The question is at which shear strain between [001] and [100] the mean nearest-neighbour distance of Nb4CN3 (Cmmm) reaches 2.1733 Å, to within 0.0010 Å. We answer it by calculation with PBE in VASP. We should keep in mind that runs can only be made at the following settings: 0, +1.5, +3 and +4.5 %.

A first run at 0 % yields 2.1890 Å.

With the first run at one end of the range and its value too high, there is only one direction left to search. +3 % comes next and yields 2.1732 Å.

This result is within the tolerance, so the search is finished.